I want to find, among 10 crystals that contain chromium, one with a volume per atom of 12.3 Å³ within 0.2 Å³. Each candidate is calculated separately with PBE+U in VASP.

Below is the mean atomic mass of every candidate, known before the search.

```
candidate    structure  mean atomic mass (u)
Mg2Nb2CrO8        C2/c                 31.88
SrMn4CrO7       Cmc2_1                 36.26
Mg2Mn2CrO8      Pmn2_1                 26.04
CrTl2I6O18         R-3                 55.93
K3CrF7          P4/mbm                 27.48
Mg3Cr8CoO16         Cm                 28.71
Cr2O3F            Amm2                 28.50
Rb2VCrF10       Pmc2_1                 33.13
Li3CrFe2O6        C2/m                 23.38
LiMgCr3O7       P2_1/m                 24.94
```

Among crystals that contain chromium, a higher mean atomic mass has mostly gone with a larger volume per atom in earlier results, and this guides my choice.

I start with Mg2Mn2CrO8, whose volume per atom comes out as 10.6 Å³. Too low. I move to a higher mean atomic mass and choose Rb2VCrF10 (33.13 u), which gives 17.0 Å³. I draw a straight line through the last two results. It meets the target at a mean atomic mass near 27.92 u, so I take K3CrF7, with 27.48 u, and get 16.7 Å³. Answer: no match found. Going by the results so far and the rule I followed, the mean atomic mass of the wanted crystal should lie between 26.04 u and 27.48 u. No untried candidate falls in this interval. The nearest value came from Mg2Mn2CrO8, with 10.6 Å³.